For Ga2SeS (single layer), the film height depends on the biaxial strain in its plane. The aim is a film height of 4.58 Å, within 0.01 Å. We calculate it with PBE+D3(BJ) in CP2K. Only the settings 0, +1.5, +3 and +4.5 % can be computed. Values between them are not available.

The search starts at 0 %, which gives 4.74 Å. The value from the first run is too high. That run used the outermost setting, so nothing lies further in that direction. We therefore turn to +3 %, and obtain 4.64 Å.

Drawing a straight line through the last two points, we expect the target near +4.8 %. The run at +4.5 %, the nearest setting, gives 4.58 Å. This is within the tolerance. No further run is needed.